Locating the pressure at which AlGaInN3 (Cmc2_1) reached the desired lattice parameter a

We sought the pressure at which AlGaInN3 (Cmc2_1) had a lattice parameter a of 3.257 Å, within 0.003 Å, and answered the question with MACE-MPA-0 in MACE 0.3.16. No settings other than 0, 2.5, 5 and 10 GPa could be used for the runs.

The search began at 0 GPa, where the value came out at 3.274 Å.

The value obtained so far was too high. Since pressure usually shortens the lattice parameters, the next run used 5 GPa, which gave 3.241 Å.

A linear estimate from the last two runs placed the target near 2.6 GPa. The run was made at the nearest available setting, 2.5 GPa, and gave 3.257 Å.

The result was therefore close enough to the target of 3.257 Å, and no further runs were made.